Among 10 crystals of the WC type that contain nitrogen, we calculate the lattice parameter c of one candidate at a time with PET-OMat-S in UPET, looking for one within 0.01 Å of 2.86 Å.

Here is the known mean atomic mass for each candidate:

```
candidate  mean atomic mass (u)
InN                        64.4
AlN                        20.5
ZrN                        52.6
GaN                        41.9
CrN                        33.0
TaN                        97.5
WN                         98.9
TiN                        30.9
HfN                        96.2
MoN                        55.0
```

The choice is guided by a pattern seen earlier in crystals of the WC type that contain nitrogen. Those whose mean atomic mass is higher mostly have a larger lattice parameter c. The search begins with WN, giving 2.94 Å. The value lies above the target. A crystal with a lower mean atomic mass should help, so HfN (96.2 u) is next, giving 2.91 Å. That is too high, so the next pick has a lower mean atomic mass: InN, at 64.4 u. It gives 2.96 Å. Contrary to the rule of thumb, InN takes us further from the target. The mean atomic mass is clearly not the whole story, but the search continues. Since the value is too high, the search moves to a lower mean atomic mass and takes GaN (41.9 u), which yields 2.69 Å. On a straight line through the last two results, the target falls at a mean atomic mass of about 56.1 u. So we try MoN, the closest one left at 55.0 u, and get 2.86 Å. That settles it: this crystal is the one we were after.